The aim is to find the strain along [0001] under uniaxial stress at which Ti3V2N5 (R-3m) has a mean nearest-neighbour distance of 2.0776 Å to within 0.0006 Å, using PBEsol in VASP 6.6.1. The settings open to us are limited to 0, +1, +2 and +3 %.

A first calculation at 0 % yields 2.0700 Å. Stretching a crystal usually moves its atoms apart, as is well established. With the value too low, the search moves to +1 % and obtains 2.0736 Å. The last two points, joined by a straight line, meet the target at about +2.1 %. We used +2 %, the nearest setting, which gives 2.0774 Å. This is close enough to 2.0776 Å, and the search ends after three runs.

All runs are collected in the following table, in the order in which they were performed.

```
strain (%)	mean nearest-neighbour distance (Å)
0	2.0700
1	2.0736
2	2.0774
```